### Films with (110) faces that contain gold: selection of a candidate by surface energy

The question addressed is which of 10 films with (110) faces that contain gold reaches a surface energy of 0.760 J/m², within 0.040 J/m². The surface energy is obtained candidate by candidate from PET-OMat-S calculations in UPET. The mean nearest-neighbour distance of each candidate is known from earlier calculations and is listed below.

```
candidate     crystal structure    film  mean nearest-neighbour distance (Å)
LuAu(110)             CsCl type  14.8 Å                                 2.95
Ag5Au4(110)              I4/mmm  12.2 Å                                 2.91
MgAu(110)             CsCl type   4.6 Å                                 2.82
In4Au(110)                 Ccce   5.6 Å                                 2.84
TiCu2Au(110)             P4/mmm   4.5 Å                                 2.56
Ni2AuIr(110)               Pmmm   4.3 Å                                 2.54
NiAu(110)                P4/mmm   4.2 Å                                 2.59
AlGaAu(110)        half-Heusler   8.6 Å                                 2.61
AgAu(110)                P4/mmm  12.3 Å                                 2.90
AuSn(110)                P4/mmm   9.7 Å                                 3.04
```

Among films with (110) faces that contain gold, a larger mean nearest-neighbour distance has in earlier results mostly gone with a lower surface energy, and the selection is guided accordingly.

The first calculation, for AlGaAu(110), gives 0.853 J/m².

As the result exceeds the target, the next candidate should have a larger mean nearest-neighbour distance. In4Au(110), at 2.84 Å, is chosen and yields 0.355 J/m².

Since the result is too low, the search moves to a smaller mean nearest-neighbour distance. The candidate MgAu(110), whose mean nearest-neighbour distance is 2.82 Å, gives 0.780 J/m².

This result matches the target within the tolerance, so the crystal is the one being looked for. The search required three runs.